For GaInN2 (P-4m2), we search for the strain along [100] under uniaxial stress at which the transverse strain equals 0.22 % within 0.05 %. All runs use PET-OMat-S in UPET. The set of possible settings consists of -2, -1, +1 and +2 % and nothing in between.

A first run at +2 % returns -0.51 %. We know that a crystal that is stretched in one direction usually shrinks across it. With the current value too low, this points to -1 %, which yields 0.23 %. We accept this result, since it falls within the tolerance around the target 0.22 %. The search ends after two runs.